The aim here is to find the share of Ge replaced by Si at which Ge3Sn (P3m1) has a lattice parameter c of 13.319 Å, within 0.020 Å, using r2SCAN calculations in VASP. Calculations can be carried out only at 0, 16.7, 66.7, 83.3 and 100 %, so any answer is restricted to these settings.

A first calculation at 83.3 % returns 13.383 Å. This is too high, and one run does not show which way to go, so a second run is made at 16.7 %. It gives 13.640 Å. Drawing a straight line through the two most recent points suggests about 100 %. The closest setting that can be used is 100 %, yielding 13.325 Å. This lies within the tolerance, so the search ends.